I search for the biaxial strain in the (001) plane that gives NaNiO2 (P2_1/c) a volume per atom of 10.151 Å³ (tolerance 0.020 Å³), calculating with PBEsol in VASP 6.6.1. I can only run the calculations at 0, +1, +2 and +3 %.

Starting point: 0 %, giving 9.783 Å³.

The last result is too low, and stretching a crystal usually gives it more volume. I therefore chose +2 % as the next setting. Result: 10.023 Å³.

A straight line through the last two runs reaches the target at about +3.1 %. The nearest available setting is +3 %, which gives 10.143 Å³.

The result matches the target of 10.151 Å³ closely enough, so I end the search.